Goal: a lattice parameter a of 3.945 Å for Al (fcc), within 0.009 Å, by varying the pressure. All runs use AM05 in VASP 6.6.1. The available settings are 0, 4, 8 and 16 GPa. Runs at other settings are not possible.

Run 1 at 0 GPa: 4.007 Å. The value is too high, and pressure usually shortens the lattice parameters. The next setting is therefore 8 GPa, with a result of 3.905 Å. The linear estimate from the last two runs is about 4.9 GPa. The next run uses the nearest available setting, 4 GPa, and gives 3.951 Å. The result lies within the tolerance of the target, and the search stops after three runs.